**Locating a crystal of specified electron affinity among films with (11-20) faces**

This entry seeks a crystal with an electron affinity of 2.669 eV, within 0.090 eV, among 11 films with (11-20) faces. Each candidate is calculated in turn with PW91, using SIESTA 5.4.2. Before these calculations, the structures were relaxed with PBEsol.

The table below lists the band gap for each candidate, taken from earlier calculations.

```
candidate,crystal structure,film,band gap (eV)
VGaC2(11-20),P6_3mc,6.6 Å,0.50
Al2PN(11-20),P3m1,5.2 Å,1.43
LaYO3(11-20),P3m1,5.7 Å,3.04
TiSiC2(11-20),P6_3mc,8.1 Å,0.60
CdGeN2(11-20),P3m1,4.9 Å,0.27
ScZnInO4(11-20),R3m,6.8 Å,1.96
Cd4HgTe5(11-20),R3m,4.6 Å,2.12
In2SbP(11-20),P3m1,4.4 Å,1.64
AlInP2(11-20),R3m,6.0 Å,0.58
AlBN2(11-20),R3m,5.7 Å,2.71
Mg2Zn3Se2S3(11-20),R3m,3.9 Å,3.30
```

For films with (11-20) faces, earlier calculations indicate that the electron affinity is mostly smaller where the band gap is larger. The selection of candidates follows this trend.

1. The search begins with ScZnInO4(11-20), which gives 3.433 eV.
2. The result exceeds the target. The next candidate is therefore AlBN2(11-20), whose band gap is larger at 2.71 eV, and it yields 2.630 eV.

The result falls within the tolerance of the target, so this is the crystal being sought.